The task is to find the biaxial strain in the (001) plane at which the volume per atom of Rh (fcc) reaches 13.98 Å³, within 0.02 Å³. Calculations with PBE in VASP answer this. Calculations are available only at -1.5, -0.75, 0, +0.75 and +1.5 %.

The first run is at +1.5 %. It gives 14.22 Å³. A result that is too high calls for a change of setting. The change is chosen because stretching a crystal usually gives it more volume. 0 % is taken next. It yields 13.99 Å³. The tolerance is met. The search took two runs in total.